A crystal with a band gap of 6.0 eV, within a tolerance of 0.2 eV, is sought among 11 crystals of space group P-3m1. Calculations are performed one crystal at a time, with PBEsol in Quantum ESPRESSO. For guidance, the mean atomic mass of every candidate, known in advance, is tabulated below.

| candidate | mean atomic mass (u) |
|---|---|
| Zr2SN2 | 48.5 |
| K2BaS2 | 55.9 |
| K2GeF6 | 29.4 |
| Y2O3 | 45.2 |
| ScTlMo2O8 | 47.4 |
| Hf3CN2 | 95.9 |
| Hf4In2CN | 121.2 |
| LiYCu2P2 | 47.5 |
| HfMo3N4 | 65.3 |
| CsKBr2 | 83.0 |
| V2Ge2Te5 | 98.3 |

Among crystals of space group P-3m1, a higher mean atomic mass has mostly been found together with a smaller band gap in earlier results, and the search is guided accordingly.

The search begins with V2Ge2Te5, giving 0.0 eV.

Being below the target, the result points to a lower mean atomic mass. For K2GeF6 (mean atomic mass 29.4 u), the calculation gave 6.0 eV.

This crystal reproduces 6.0 eV within the tolerance and is therefore the one that was looked for.